The search covers 15 crystals of space group F-43m for a formation energy of -1.575 eV/atom ± 0.060 eV/atom. Each candidate is calculated separately with PBE+U in VASP. Earlier calculations provide the following volumes per atom for the candidates.

| candidate | volume per atom (Å³) |
|---|---|
| Eu5Ni6Sn14Pb4 | 24.81 |
| Eu4MgPt | 34.68 |
| CoNi5O8 | 10.08 |
| MnZnNi4O8 | 10.45 |
| Eu4CoSn | 31.84 |
| ZnFe4CoO8 | 11.08 |
| Ni6SbAsO12 | 10.80 |
| MnZnCo4O8 | 9.88 |
| MgFeNi4O8 | 10.43 |
| Eu4MgNi | 33.54 |
| NiCu4F7 | 14.97 |
| Gd4InCo | 26.80 |
| Gd4InIr | 27.79 |
| FeAg4F7 | 18.85 |
| Eu4PdSn | 33.66 |

Among crystals of space group F-43m, a larger volume per atom has mostly gone with a higher formation energy in earlier results. The search uses this to choose candidates. Gd4InCo is calculated first and gives -0.249 eV/atom. The result is above target. Next is MnZnCo4O8, with a smaller volume per atom of 9.88 Å³, giving -1.546 eV/atom. That meets the target within the tolerance. This crystal is the one sought, and the search ends here.